# Tuning the density of AgInTe2 (I-42d) through the pressure

To find the pressure that gives AgInTe2 (I-42d) a density of 6.136 g/cm³ (within 0.010 g/cm³), I ran the unnamed code with HISS at several settings. Keep in mind that the settings are limited to 0, 0.5, 1, 1.5 and 2 GPa.

At 0 GPa, the result was 5.881 g/cm³. The value so far is too low. We know that pressure raises the density. So I tried 1 GPa next. It gives 6.012 g/cm³.

Drawing a straight line through the last two points gives about 1.95 GPa. The closest I could run was 2 GPa, which gave 6.133 g/cm³. This lies within the tolerance of the target. The search took three runs.